At which share of Te replaced by Se does MoTe2 (single layer) attain a mean nearest-neighbour distance of 2.724 Å, within 0.007 Å? SevenNet-0 calculations in SevenNet address this. We considered exclusively the values 0, 25, 50 and 75 %.

We start at 25 % and obtain 2.643 Å. This is too low, and one run does not indicate the direction, so a second run at 75 % follows. It gives 2.575 Å.

Reversing direction, we run at 0 % and obtain 2.723 Å. The result agrees with the target of 2.724 Å within the tolerance, and the search is complete.